The question is which pressure brings the band gap of WMo3Te5S3 (Pm) to 0.43 eV within 0.01 eV. I calculate this with rev-vdW-DF2 in Quantum ESPRESSO. I could only run the calculations at 0, 1, 2, 3 and 4 GPa.

At 0 GPa, the first result is 0.68 eV. At the extreme setting used first, the computed value is too high. The remaining settings lie on a single side, and 2 GPa is taken next. It gives 0.53 eV. The last two runs, joined by a straight line, point to about 3.3 GPa. I take 3 GPa as the nearest setting and obtain 0.48 eV. A linear estimate from the last two runs puts the target near 4.0 GPa, so I run at 4 GPa, the closest available setting. It gives 0.43 eV. With this, the search is done. The result is within the tolerance, and it took four runs.